Goal: a density of 4.44 g/cm³, within 0.08 g/cm³, among 12 crystals of space group Imma that contain oxygen. Method MACE-MPA-0+D3(BJ), program MACE, one crystal per run.

Mean atomic mass of each candidate, already known:

| candidate | mean atomic mass (u) |
|---|---|
| MgGaInO4 | 38.98 |
| ScZnAlO4 | 28.76 |
| Y2Cu2SeSO2 | 55.99 |
| LaZrNO2 | 55.23 |
| SrZrO3 | 45.37 |
| ZnAlInO4 | 38.74 |
| ScZnGaO4 | 34.87 |
| CsNbWO6 | 56.18 |
| MgSnO2 | 43.75 |
| CdSnO2 | 65.78 |
| SiO2 | 20.03 |
| LaYI2O2 | 85.60 |

Guide for the search: in earlier results for crystals of space group Imma that contain oxygen, density mostly rises with mean atomic mass, a higher mean atomic mass going with a higher density. Began with SiO2, which gives 1.78 g/cm³. To bring the result up, CsNbWO6 is calculated next, with a higher mean atomic mass of 56.18 u. It gives 5.81 g/cm³. A line through the last two points gives mean atomic mass near 43.89 u. MgSnO2, at 43.75 u, is nearest. Result 4.49 g/cm³. This is the crystal sought. Search closed.